We search for the thickness of a film with (100) faces that sets the density of states near the Fermi level of NbWSi4 (C2/m) to 0.533 states/eV per atom within 0.020 states/eV per atom. Each run uses LDA in VASP. The geometries come from an earlier relaxation with PBEsol. Calculations are available only at 4, 8, 12 and 16 Å.

At 8 Å, the first calculation yields 0.580 states/eV per atom.

The result lies above the target. A second run at 16 Å is needed to find the direction. It yields 0.443 states/eV per atom.

The results at 8 Å and 16 Å bracket the target. The next run uses 12 Å, between the two. This yields 0.535 states/eV per atom.

It matches 0.533 states/eV per atom within the tolerance. The search ends after three runs.